### Crystals of four elements screened by effective electron mass

We look for an effective electron mass of 0.62 mₑ, within 0.02 mₑ, among 10 crystals of four elements. The effective electron mass is calculated with r2SCAN in VASP 6.6.1, one candidate at a time. The geometry of each crystal was relaxed earlier, using PBE.

Earlier calculations give the minimum direct gap of each candidate. Here they are.

\begin{tabular}{lrr}
\hline
candidate & structure & minimum direct gap (eV) \\
\hline
ZrSiGeO6 & P2 & 5.053 \\
ZnPbTeSe & R3m & 1.293 \\
Cd4Te2SeS & Pm & 0.549 \\
Li2TaSbO6 & R-3 & 3.754 \\
CdSi2GeO7 & C2 & 3.579 \\
SiGeSnO6 & P2 & 3.355 \\
Ba3GaPO7 & P6\_3mc & 3.707 \\
Al2In5As3P4 & R3m & 0.716 \\
GaPb3PO7 & P6\_3mc & 2.947 \\
Na2TaNbO6 & P4/m & 2.615 \\
\hline
\end{tabular}

Among crystals of four elements, a larger minimum direct gap mostly goes with a larger effective electron mass, according to earlier results. That helps us pick the next candidate. Our first calculation is for ZnPbTeSe. It gives 0.23 mₑ. Too low. The next candidate should have a larger minimum direct gap. We choose Li2TaSbO6, whose minimum direct gap is 3.754 eV, and get 0.62 mₑ. So the search ends here, after two runs. This is the crystal we wanted.